This entry records a search among 13 crystals that contain gallium for one with a minimum direct gap of 5.0 eV, within 0.2 eV. Candidates are calculated one after another with PBE0@PBE, using GPAW 26.7.0. Before these calculations, the structures had been relaxed using PBE.

Known values of mean atomic mass for the candidates are as follows.

```
candidate   structure  mean atomic mass (u)
GaIn2N3        Cmc2_1                    57
Na2LiGaAs2       Cmce                    45
GaInAsP           R3m                    73
GaInAsP          P3m1                    73
AlGaIn2S6          R3                    52
GaIn3O6            R3                    51
AlGa4InP6        P3m1                    51
Mg2Ga2O5       P2_1/m                    30
Ga2O3            R-3c                    37
Ga2InN3            R3                    49
GaHO2          Pmn2_1                    26
Al7GaN8          P3m1                    23
Al2GaInP4          Pm                    45
```

For crystals that contain gallium, previous results suggest that the minimum direct gap is mostly smaller when the mean atomic mass is higher, and the candidates are chosen with this in mind. The first candidate is GaIn3O6, with a minimum direct gap of 3.4 eV. As the result is too low, the search moves to a lower mean atomic mass, choosing Mg2Ga2O5 (30 u). This gives 5.0 eV. The search ends with Mg2Ga2O5, whose value of 5.0 eV meets the target of 5.0 eV. In total, two runs were made.